A Fermi velocity of 8.110 ×10⁵ m/s, within 0.200 ×10⁵ m/s, is sought among 10 crystals with the rock-salt structure. Candidates are calculated one after another with revPBE in Elk 10.4.9. Structure relaxation was done earlier, with PBEsol. The mean atomic mass is already available for each candidate. It is shown in the table.

| candidate | mean atomic mass (u) |
|---|---|
| ZrC | 51.62 |
| TaC | 96.48 |
| ZrN | 52.62 |
| HfN | 96.25 |
| GaP | 50.35 |
| InTe | 121.21 |
| ZrB | 51.02 |
| MoN | 54.98 |
| InAs | 94.87 |
| TiN | 30.94 |

Among crystals with the rock-salt structure, a higher mean atomic mass mostly goes with a higher Fermi velocity, according to earlier results. The search made use of this.

1. The search begins with TaC, which gives 9.640 ×10⁵ m/s.
2. This lies above the target. A lower mean atomic mass is needed. MoN has 54.98 u and gives 6.198 ×10⁵ m/s.
3. This lies below the target. A higher mean atomic mass is needed. InAs has 94.87 u and gives 8.114 ×10⁵ m/s.

This is the crystal that was looked for. No further crystals were checked.